How the pressure is chosen to give SiGe (zinc blende) a wanted mean nearest-neighbour distance

In this example, the pressure is sought at which the mean nearest-neighbour distance of SiGe (zinc blende) reaches 2.406 Å, within 0.001 Å. The question is answered by calculations with PBEsol in GPAW 26.7.0. The choice of settings is limited, since a run can be set up only at 0, 0.5, 1, 1.5 and 2 GPa.

The search is started at 1 GPa, where 2.397 Å is obtained.

A value that is too low has been obtained. As pressure usually brings the atoms closer together, the next run is made at 0 GPa. This run yields 2.406 Å. The target is therefore met within the tolerance, and the search ends here after two runs.